**A search of crystals of four elements for a specified minimum optical phonon frequency**

The aim is to find which of 13 crystals of four elements has a minimum optical phonon frequency of 157 cm⁻¹ within 4 cm⁻¹. Calculations with PET-OMat-S in UPET treat the candidates one after the other.

The following table collects the bulk modulus of each candidate as obtained in earlier calculations.

```
candidate    structure  bulk modulus (GPa)
Li4NiPdAs4        C2/m                46.9
CdPb4Te4Se         R3m                36.9
HgSiPN            P3m1                87.1
ZrHf2TaSi8        C222               139.8
Ti2TaNi3Ge3       Amm2               162.8
CaV4CuO12          P-1                35.0
YAg2B2C         I4/mmm               128.6
Mn6AlNiC2       P4/mmm               108.5
LaFeAs2O6          R3m                68.0
Mg3Cu3SeS5        P3m1                62.0
MnFeCo3Ni3       P-4m2               168.2
Fe2Ni4PdPt        Pmm2               128.7
AlIn6Sb5As2        R3m                40.5
```

Among crystals of four elements, earlier results indicate that the bulk modulus and the minimum optical phonon frequency mostly rise together, with a higher bulk modulus pointing to a higher minimum optical phonon frequency. This guides the search. AlIn6Sb5As2 comes first, with a calculated minimum optical phonon frequency of 19 cm⁻¹. The result lies below the target, which points to MnFeCo3Ni3 with its higher bulk modulus of 168.2 GPa. It yields 157 cm⁻¹. This crystal is therefore the one we look for, and the search ends.